## A target mean nearest-neighbour distance among crystals that contain gallium

Here we search among 12 crystals that contain gallium for one with a mean nearest-neighbour distance of 2.014 Å, within 0.040 Å. Each candidate is calculated in turn with PBE+D3(BJ) in VASP 6.6.1. Each candidate comes with a known mean atomic mass, as listed below.

| candidate | mean atomic mass (u) |
|---|---|
| GaIn3Te4 (Pm) | 115.6 |
| TaGaF5 (Immm) | 49.4 |
| Ga8Te4SeS3 (P3m1) | 77.7 |
| GaBiTe2Se (R3m) | 122.6 |
| AlGaAu (half-Heusler) | 97.9 |
| Ga3InN4 (P3m1) | 47.5 |
| Ga2In6Te3Se5 (Pm) | 100.4 |
| Li2Ga2Se3S (P3m1) | 52.8 |
| Ga3InSe4 (Pm) | 80.0 |
| GaIn5Bi5P (Pmm2) | 143.3 |
| GaTlTe2 (P-6m2) | 132.3 |
| GaInS2 (R3m) | 62.2 |

Earlier results for crystals that contain gallium show that those with a higher mean atomic mass mostly have a larger mean nearest-neighbour distance, and we use this to guide the choice.

1. GaBiTe2Se goes first, with a mean nearest-neighbour distance of 2.877 Å.
2. To bring the result down, we choose Ga3InN4, whose mean atomic mass is lower at 47.5 u. The calculation gives 1.972 Å.
3. A linear estimate from the last two results places the target near a mean atomic mass of 51.0 u. The closest remaining candidate is TaGaF5, at 49.4 u, which gives 1.987 Å.

The value agrees with the target within the tolerance, and the search is complete after three runs.